**Which crystal to pick among crystals that contain gallium for a target minimum optical phonon frequency**

Using PET-OMAD-S+D3(BJ) in UPET 0.3.1, the minimum optical phonon frequency was calculated for one candidate at a time, to find which of 10 crystals that contain gallium reaches 330.2 cm⁻¹, within 4.0 cm⁻¹. The candidates are listed below together with their mean atomic mass, which was already available.

```
candidate	mean atomic mass (u)
GaIn2As3 (Imm2)	87.35
GaInN2 (P-4m2)	53.14
Al2GaSb3 (P3m1)	81.49
GaInP2 (P-4m2)	61.62
GaBN2 (P-4m2)	27.14
Sc6GaN7 (R-3m)	31.25
AlGa2As2P (P3m1)	57.87
GaIn2P3 (Imm2)	65.38
GaInAs2 (P-4m2)	83.60
Ga6InN7 (R3m)	45.09
```

Among crystals that contain gallium, a higher mean atomic mass has mostly gone with a lower minimum optical phonon frequency in earlier results, and the search uses this.

The first candidate is GaIn2As3, whose minimum optical phonon frequency comes out at 47.1 cm⁻¹. The value falls short, which points to a crystal with a lower mean atomic mass. Next is GaBN2 (27.14 u), giving 329.4 cm⁻¹. That settles it. This crystal is the one looked for, after two runs in total.